Calculations with PBEsol in VASP 6.6.1, performed for one candidate at a time, were used to find which of 12 magnesium vacancies has a defect formation energy of 8.14 eV, within 0.30 eV. Earlier calculations provide the outward shift of the neighbours for every candidate, as given below.

| candidate | crystal structure | defect | mean outward shift of neighbours (Å) |
|---|---|---|---|
| Mg2SeS | Cm | Mg vacancy (site 6 of 6), cell of 35 atoms | -0.3 |
| MgZn2O3 | Cm | Mg vacancy (site 1 of 2), cell of 35 atoms | 0.2 |
| MgZnSi2O6 | R3 | Mg vacancy, cell of 39 atoms | 0.1 |
| Mg2ZnO3 | Pmmm | Mg vacancy (site 1 of 3), cell of 47 atoms | 0.1 |
| Mg4ZnCdO6 | Cm | Mg vacancy (site 1 of 4), cell of 35 atoms | 0.3 |
| MgZnSiO4 | Imma | Mg vacancy, cell of 27 atoms | 0.1 |
| MgCdSn2O6 | R3 | Mg vacancy, cell of 39 atoms | 0.1 |
| MgCd2AsP | P3m1 | Mg vacancy, cell of 29 atoms | 0.1 |
| RbMg4ScAs4 | P2/m | Mg vacancy (7-fold site), cell of 29 atoms | -0.1 |
| Mg2AgPt | P4/mmm | Mg vacancy, cell of 31 atoms | 0.0 |
| Mg | hcp | Mg vacancy, cell of 35 atoms | 0.0 |
| MgTiAl2O6 | P-3m1 | Mg vacancy, cell of 39 atoms | 0.2 |

Guided by earlier results for magnesium vacancies, candidates were chosen on the basis that a larger outward shift of the neighbours mostly goes with a higher defect formation energy among them. The first candidate, the Mg vacancy in Mg2ZnO3, gives a defect formation energy of 7.45 eV. Being too low, the value calls for a larger outward shift of the neighbours. For the Mg vacancy in MgZn2O3, with 0.2 Å, the result is 8.24 eV. No other candidates were needed, because this crystal meets the target of 8.14 eV within the tolerance.